The task is to find, among 11 crystals of three elements, a crystal whose formation energy is -2.35 eV/atom within 0.05 eV/atom. Each candidate is calculated in turn with PBEsol, using the unnamed plane-wave code. The mean nearest-neighbour distance of every candidate is already known from earlier calculations. The table lists these values.

| candidate | structure | mean nearest-neighbour distance (Å) |
|---|---|---|
| V3CN2 | C2/m | 2.0184 |
| CdPd5Se | P4/mmm | 2.5915 |
| In2Au2Sn | P-3m1 | 2.8146 |
| GaAgO2 | I-42d | 1.9740 |
| Nb2CrMo3 | R-3m | 2.6798 |
| ThCr2Ge2 | I4/mmm | 2.6080 |
| CsFeBr4 | P4/mmm | 2.7203 |
| LiAuSe | P6_3/mmc | 2.7019 |
| Ti3Cr2N5 | C2/m | 2.0154 |
| MnZnGe | P4/nmm | 2.4912 |
| LuCuO2 | R-3m | 1.9102 |

Guide for the search: in earlier results for crystals of three elements, a larger mean nearest-neighbour distance mostly came with a higher formation energy. For the first candidate, LiAuSe, the result is -0.48 eV/atom. The value exceeds the target. A crystal with a smaller mean nearest-neighbour distance is next, LuCuO2 with 1.9102 Å, and it gives -2.37 eV/atom. The match is within the tolerance, so the search over crystals is complete.